We look for a crystal among 16 crystals of space group R3 with a formation energy of -1.2283 eV/atom. A result within 0.0900 eV/atom counts. Each candidate is calculated on its own with PBE in Quantum ESPRESSO.

Below is the mean nearest-neighbour distance of each candidate. These numbers are from earlier calculations.

| candidate | mean nearest-neighbour distance (Å) |
|---|---|
| Ca2TiGeO6 | 1.984 |
| Li2TaNbSe6 | 2.516 |
| NaNbWO6 | 1.927 |
| ScAlGaInS6 | 2.468 |
| Mg2SiGeO6 | 1.867 |
| Sc2AlGa3In2O12 | 1.976 |
| NaTiAgWO6 | 1.974 |
| Sc3GaIn2N6 | 2.063 |
| Ga3In3WO12 | 1.967 |
| InFe2BiO6 | 2.025 |
| Pd4Te7S | 2.702 |
| MgZn5O6 | 1.993 |
| GaIn3Se6 | 2.665 |
| Cd2SiGeO6 | 1.913 |
| Al2GaInS6 | 2.414 |
| Si3Ge | 2.376 |

Earlier results for crystals of space group R3 show a trend. Those with a larger mean nearest-neighbour distance mostly have a higher formation energy. I used this to choose the next candidate.

The first candidate is GaIn3Se6. Its formation energy comes out as -0.4410 eV/atom. The value is too high, so the next crystal needs a smaller mean nearest-neighbour distance. We try Si3Ge (2.376 Å) and get 0.0248 eV/atom. The result for Si3Ge moved away from the target. This goes against the rule of thumb. So mean nearest-neighbour distance is not all that counts. We continue the search. Since the result is too high, we look for a smaller mean nearest-neighbour distance. NaNbWO6 has 1.927 Å. Its result is -2.3458 eV/atom. From the last two results, a straight line suggests a mean nearest-neighbour distance near 2.139 Å. We take Sc3GaIn2N6, whose mean nearest-neighbour distance is 2.063 Å. The result is -0.8639 eV/atom. We draw a straight line through the last two results. It meets the target at a mean nearest-neighbour distance of about 2.030 Å. The nearest remaining crystal is InFe2BiO6 (2.025 Å). Its result is -1.2878 eV/atom. This result is within the tolerance, so the search is over. This is the crystal we wanted.